Biaxial strain in the (001) plane and the minimum direct gap of Cu2GePbS4 (I-4)

The aim was to find the biaxial strain in the (001) plane at which the minimum direct gap of Cu2GePbS4 (I-4) reached 0.95 eV, within 0.01 eV. Each run was an LDA calculation in VASP 6.6.1. The structures used here had first been relaxed with r2SCAN. Runs were possible only at -2.4, -1.2, 0, +1.2 and +2.4 %.

A first run was made at 0 %, giving 1.01 eV. The result lay above the target, and a second point was needed to find the direction. At -2.4 % the value was 1.10 eV.

From the last two runs, a linear estimate placed the target near +1.6 %. The closest setting that could be used was +1.2 %, where the value was 0.95 eV. That value was close enough to 0.95 eV, and the search stopped there, having taken three runs.

All runs described above are listed below in the order in which they were carried out.

```
strain (%)  minimum direct gap (eV)
0                              1.01
-2.4                           1.10
1.2                            0.95
```